**Solving for the strain along [010] under uniaxial stress at which Ga4SbAs2P (Amm2) reaches a target mean nearest-neighbour distance**

Task: find the strain along [010] under uniaxial stress that brings the mean nearest-neighbour distance of Ga4SbAs2P (Amm2) to 2.449 Å. The result may deviate by 0.001 Å. We compute with PET-MAD-S 1.6 in UPET. The search is limited to the settings -2, -1, 0, +1 and +2 %.

The search begins at 0 %. This gives 2.436 Å.

The value so far is too low. We know that stretching a crystal usually moves its atoms apart. The next setting is therefore +1 %. It gives 2.442 Å.

The linear estimate from the last two runs is about +2.2 %. We run the nearest setting, +2 %. The result is 2.449 Å.

The target of 2.449 Å is met within the tolerance. The search stops here.